A target bulk modulus among crystals of space group R3m that contain oxygen

Among 11 crystals of space group R3m that contain oxygen, we look for one with a bulk modulus of 85 GPa, to within 3 GPa. Candidates are calculated one after another with SevenNet-l3i5 in SevenNet. Earlier calculations give the volume per atom for each candidate, as listed below.

```
candidate	volume per atom (Å³)
Mg2Zn3O5	12.347
MgScZnAl3O8	10.374
Mg2Zn2CdO5	13.207
Ga2CO	12.821
Sc2Zn3O6	12.589
Zn3Ga2O6	11.566
HgSiSnO	23.870
In2CO	16.979
Al2CO	11.746
AlInCdO4	12.726
Mg3Al2O6	10.771
```

In earlier results for crystals of space group R3m that contain oxygen, the volume per atom and the bulk modulus mostly move in opposite directions: a larger volume per atom, a lower bulk modulus. This trend guides the search among the candidates. For MgScZnAl3O8, the first candidate, the calculated bulk modulus is 174 GPa. Since the value exceeds the target, we move to a larger volume per atom and take In2CO, whose volume per atom is 16.979 Å³. The result is 99 GPa. The value is above the target. The next candidate, HgSiSnO, has a larger volume per atom of 23.870 Å³ and yields 51 GPa. After three runs, the search stops here. The rule and the results so far place the volume per atom of the wanted crystal between 16.979 Å³ and 23.870 Å³. No untried candidate has a volume per atom in that range. The closest value came from In2CO, with 99 GPa.